Out of 10 crystals of space group C2/m that contain nitrogen, which has a formation energy of -2.268 eV/atom, within 0.080 eV/atom? I computed candidates one after another with LDA in CP2K.

Each candidate's mean nearest-neighbour distance, from earlier calculations:

<table>
<tr><th>candidate</th><th>mean nearest-neighbour distance (Å)</th></tr>
<tr><td>Al5InN6</td><td>1.983</td></tr>
<tr><td>SiGe2Sn3N6</td><td>1.973</td></tr>
<tr><td>AlBN2</td><td>1.524</td></tr>
<tr><td>Zn3Si2GeN6</td><td>1.974</td></tr>
<tr><td>ScAl2Ga2N5</td><td>2.032</td></tr>
<tr><td>YSc2N3</td><td>2.238</td></tr>
<tr><td>Ti5CN4</td><td>2.080</td></tr>
<tr><td>Mg3SiGe2N6</td><td>2.002</td></tr>
<tr><td>HgSe3N</td><td>2.041</td></tr>
<tr><td>Y2Sc3N5</td><td>2.245</td></tr>
</table>

Going by past results for crystals of space group C2/m that contain nitrogen, those with a larger mean nearest-neighbour distance mostly show a lower formation energy, and the candidate is chosen accordingly.

SiGe2Sn3N6 goes first and gives a formation energy of -0.216 eV/atom. Above the target. A larger mean nearest-neighbour distance is tried with Y2Sc3N5 (2.245 Å), which gives -2.255 eV/atom. It matches -2.268 eV/atom, which ends the search after two runs.